## Which biaxial strain in the (001) plane puts the mean nearest-neighbour distance of TiMo2SnS8 (C2/m) where we want it

To find the biaxial strain in the (001) plane that brings the mean nearest-neighbour distance of TiMo2SnS8 (C2/m) to 2.438 Å (within 0.001 Å), I ran a series of r2SCAN calculations with VASP 6.6.1. The settings available are -0.8, 0, +0.8 and +1.6 %. No other values can be run.

Starting at 0 %, the run gives 2.431 Å. The value so far is too low. Since stretching a crystal usually moves its atoms apart, the next setting to try is +1.6 %, and that gives 2.438 Å. The result is within the tolerance around the target, which ends the search after two runs.